### On the strain along [1-100] under uniaxial stress required for a given density of ZrCdO3 (R3c)

At what strain along [1-100] under uniaxial stress does the density of ZrCdO3 (R3c) reach 6.159 g/cm³, to within 0.005 g/cm³? This question is addressed here by calculations with MACE-MPA-0 in MACE 0.3.16. The set of settings at which calculations were possible is limited to -3, -1.5, 0, +1.5 and +3 %.

The search begins at 0 %, where the value obtained is 6.181 g/cm³. The search has so far produced a value that is too high. As stretching a crystal usually lowers its density, the next run is made at +1.5 %, which returns 6.158 g/cm³. With this result inside the tolerance, the search is complete after two runs.